# Adjusting the shear strain between [100] and [001] to reach a target mean nearest-neighbour distance in ZnGeP2 (I-42d)

The task is to find the shear strain between [100] and [001] at which ZnGeP2 (I-42d) has a mean nearest-neighbour distance of 2.3303 Å, within 0.0006 Å. For this, calculations are made with PBEsol+D3(BJ) in SIESTA 5.4.2. The choice of settings is limited, since a run can be set up only at 0, +1.12, +2.25 and +3.38 %.

A value of 2.3348 Å is found in the first run, which is made at 0 %. The first run was made at an end of the range, and the value obtained was too high. Only the settings on one side therefore remain, so +1.12 % is tried next. It gives 2.3321 Å. From the last two runs, a straight line gives about +1.9 % for the target. The closest available setting, +2.25 %, is chosen, and 2.3289 Å is found. Settings +1.12 % and +2.25 % are neighbours, and their results enclose the target, 2.3303 Å. Neither of them is close enough, so the search ends without a match. The best result, 2.3289 Å, is given by +2.25 %. By linear interpolation, the target would be reached at about +1.8 %.